### Looking among crystals of space group P6_322 for one with the wanted density

The question here is which of 15 crystals of space group P6_322 has a density of 5.193 g/cm³, within 0.200 g/cm³. The density is calculated with r2SCAN in the unnamed plane-wave code, one candidate at a time.

The mean atomic mass of each candidate is already known and is listed below.

| candidate | mean atomic mass (u) |
|---|---|
| Ti3N | 39.40 |
| V3N | 41.71 |
| W3N | 141.38 |
| Ni3P | 51.76 |
| Mo3N | 75.46 |
| BaAl2O4 | 36.47 |
| Ni3C | 47.02 |
| Zr3N | 71.92 |
| Al5Mo | 38.48 |
| NbAl5 | 37.97 |
| Al5W | 53.12 |
| GeO2 | 34.88 |
| Mg3N | 21.73 |
| MgNi2Te3 | 87.42 |
| RuO3 | 37.27 |

For crystals of space group P6_322, earlier results suggest that the mean atomic mass and the density mostly rise together: a higher mean atomic mass tends to mean a higher density. I chose the candidates with this in mind.

First came Ni3P. Its density came out at 7.128 g/cm³.

Too high, so the search moved to a lower mean atomic mass. The next candidate, BaAl2O4 with 36.47 u, gave 4.065 g/cm³.

From the two latest results, a straight line suggests a mean atomic mass of roughly 42.10 u. Among the remaining candidates, V3N is closest with 41.71 u. Its result was 6.097 g/cm³.

Since the result is above the target, I moved to a lower mean atomic mass and took RuO3 (37.27 u), which gave 5.907 g/cm³.

To answer your question: we did not find a match. The rule guiding the search, together with what we have computed, puts the mean atomic mass of the wanted crystal somewhere from 36.47 u to 37.27 u. None of the candidates we have not yet tried lies in that window. The nearest result was that of RuO3, with 5.907 g/cm³.